### Dependence of the density of GaInO3 (R-3) on biaxial strain in the (0001) plane

The question addressed here is at which biaxial strain in the (0001) plane the density of GaInO3 (R-3) comes to 6.823 g/cm³ within 0.010 g/cm³. Calculations with PET-OMAD-S+D3(BJ) in UPET provide the answer. Runs can be carried out at 0, +1.2, +2.4 and +3.6 %, and at no other setting.

At 0 %, the initial run gives 7.008 g/cm³.
The value obtained so far is too high. Since stretching a crystal usually lowers its density, the next run uses +2.4 %, which gives 6.825 g/cm³.
The target of 6.823 g/cm³ is thereby met within the tolerance, and the search ends after two runs.